Biaxial strain in the (001) plane as a control on the strain normal to the plane of MnZnCdS3 (Imm2)

This section traces a search for the biaxial strain in the (001) plane at which the strain normal to the plane of MnZnCdS3 (Imm2) equals -2.17 %, within 0.20 %, based on PBEsol calculations performed in GPAW. No settings other than -1.5, -0.75, +0.75 and +1.5 % were considered in the runs.

We begin at -1.5 %, where the calculation yields 1.97 %. The current value is too high, and the physics offers a clear guide here: a crystal that is stretched in a plane usually gets thinner across it. Following this, the search turns to -0.75 %, where the value is 0.99 %. Fitting a straight line to the last two results gives an estimate of about +1.67 %. The nearest available choice is +1.5 %, where the calculation returns -2.03 %. This meets the target of -2.17 % within the tolerance, which concludes the search after three runs.